The aim is to find the strain along [001] under uniaxial stress at which the volume per atom of Sn4Pb2Se3S3 (Pm) reaches 27.140 Å³, within 0.003 Å³. This is determined with rSCAN calculations in VASP 6.6.1. Runs are available at -1.5, -1, -0.5 and 0 % and at no intermediate or further settings.

A first run at 0 % results in 27.268 Å³.
So far the result is too high. From physics, stretching a crystal usually gives it more volume. Accordingly, -1 % was run next, and it gave 27.146 Å³.
The last step did not go far enough, although the direction was correct. The run at -1.5 % gives 27.138 Å³.
This meets the target within the tolerance. The search stops here, with three runs made in total.
The interpolated setting that gives exactly 27.140 Å³ is about -1.375 %.